## Target band gap for MgZnO2 (R-3m): search over strain along [0001] under uniaxial stress

The search looks for the strain along [0001] under uniaxial stress that brings the band gap of MgZnO2 (R-3m) to 2.649 eV within 0.005 eV, using PBEsol calculations in FLEUR MaX-R8.1. Calculations can be run at -2.25, -1.5, -0.75 and 0 % and at no other settings.

Run 1 at 0 %: 2.576 eV.

The first run was made at an end of the range, and its value falls short of the target. This leaves settings on one side only, and -1.5 %, run next, gives 2.651 eV. With this result inside the tolerance, the search for 2.649 eV is complete.